Finding the pressure that gives GeSnTeS (P4/mmm) a target volume per atom

For GeSnTeS (P4/mmm) we ask which pressure gives a volume per atom of 23.837 Å³ within 0.100 Å³. The answer comes from a series of PBEsol calculations carried out in GPAW. We can only run the calculation at the following settings: 0, 2, 4 and 6 GPa.

The first run, at 0 GPa, gives 25.315 Å³.

The value so far is too high. Since pressure lowers the volume per atom, the next run uses 2 GPa, which gives 24.489 Å³.

The linear estimate from the two latest results is about 3.6 GPa. The closest setting to that is 4 GPa, which gives 23.788 Å³.

This is close enough to 23.837 Å³, so the search is complete after three runs.